K2TaNbO6 (R3m): reaching a target volume per atom by varying the biaxial strain in the (0001) plane

The question here is at which biaxial strain in the (0001) plane the volume per atom of K2TaNbO6 (R3m) reaches 13.194 Å³, within 0.050 Å³. Calculations with PW91 in SIESTA 5.4.2 answer it. Keep in mind that we can only run the calculations at 0, +1.5, +3 and +4.5 %, so the answer has to be one of those settings.

I started at +3 %, which gives 13.805 Å³. The current result is too high, and stretching a crystal usually gives it more volume. Putting those two together, the next setting to try was +1.5 %. It gave 13.491 Å³. A straight line through the last two runs reaches the target at about +0.1 %. The nearest setting available is 0 %, which gives 13.182 Å³. This result is within the tolerance, which ends the search.